Matching a required maximum atomic spin moment within a set of films that contain platinum

For 15 films that contain platinum, the maximum atomic spin moment is calculated with PBEsol in Quantum ESPRESSO, candidate by candidate, until one reaches 0.8 μB within 0.1 μB.

Earlier calculations give the density of states near the Fermi level of each candidate, listed below.

```
candidate       crystal structure                     film  DOS within 0.2 eV of the Fermi level (states/eV per atom)
Co2PtRh(001)                    –   9 Å, Rh at the surface                                                      1.139
Co2CuPt(110)                 Pmmm                    6.3 Å                                                      1.145
CrPtTe2(11-20)              P-3m1                    4.2 Å                                                      0.523
Ni2Pt(10-11)                P-3m1                    6.4 Å                                                      1.644
FeCo2Pt(001)                    –   9 Å, Fe at the surface                                                      0.960
Fe2NiPt(110)                 Pmmm                    8.5 Å                                                      0.868
NbV2Pt2Si(110)                  –   8 Å, Nb at the surface                                                      1.087
Fe3CoNiPt(110)               P4mm                    3.7 Å                                                      0.896
FeCoPt(100)                  Imm2                    5.3 Å                                                      1.054
FeCoPt2(110)                    –   8 Å, Co at the surface                                                      1.096
AlCoPt(100)                  I4mm                    6.9 Å                                                      0.834
CoNiPdPt(110)                P4mm                    3.8 Å                                                      1.566
CoPt(110)                  P4/mmm                    9.4 Å                                                      1.405
VPt3(100)                  I4/mmm                    3.8 Å                                                      1.267
Pd3Pt2Ru(101)                   –  14 Å, Ru at the surface                                                      1.704
```

In films that contain platinum, the maximum atomic spin moment is mostly smaller when the density of states near the Fermi level is higher, as earlier results show. The search uses this trend to pick candidates.

1. Calculation of CoPt(110) comes first and gives 2.1 μB.
2. The result lies above the target. Next is Pd3Pt2Ru(101), whose density of states near the Fermi level of 1.704 states/eV per atom is higher, and the calculation gives 0.3 μB.
3. The linear estimate from the last two results is a density of states near the Fermi level of about 1.621 states/eV per atom. The closest remaining candidate is Ni2Pt(10-11), with 1.644 states/eV per atom. It gives 0.9 μB.

The result is close enough to the target, and the search stops at this crystal.